# Which crystal to pick among crystals of two elements for a target elastic constant C44

The goal here is to find, among 11 crystals of two elements, one with an elastic constant C44 of 184 GPa, within 6 GPa. Candidates were calculated one after another with LDA in the unnamed code. The table lists the volume per atom of the candidates, as obtained in earlier calculations.

```
candidate             volume per atom (Å³)
TaC (P-62m)                          11.67
InAs (wurtzite)                      27.34
PbS (rock salt)                      24.95
LiPd7 (Fm-3m)                        13.81
AlFe7 (I4/mmm)                       10.56
TiNi5 (F-43m)                        10.95
Mg2Sn (antifluorite)                 24.66
CdAg (P4/mmm)                        17.38
RuO2 (Pa-3)                           9.10
Al3Co (P4/mmm)                       13.51
Mg2Ge (antifluorite)                 20.70
```

Within crystals of two elements, the volume per atom and the elastic constant C44 have mostly moved in opposite directions in earlier results: a larger volume per atom, a lower elastic constant C44. That helps decide where to look.

1. Starting with TaC, the calculated elastic constant C44 is 149 GPa.
2. The result lies below the target. We therefore moved to a smaller volume per atom and tried RuO2 (9.10 Å³), which gives 188 GPa.

RuO2 meets the target with 188 GPa, after two runs.